Finding the volume per atom at which GaGe (zinc blende) reaches a target pressure

We want the volume per atom at which GaGe (zinc blende) has a pressure of -3.1 GPa. A tolerance of 0.3 GPa is allowed. The runs use PBE0 in VASP. Runs are possible only at 22.875, 23.848, 24.335, 24.821, 25.308 and 25.795 Å³.

We start at 25.308 Å³. The result is -3.8 GPa. We try 24.821 Å³ next, because the value is too low and a smaller volume means a higher pressure. The run gives -3.0 GPa. The result lies within the tolerance, so the search is over. For exactly -3.1 GPa, interpolation gives a setting of about 24.882 Å³.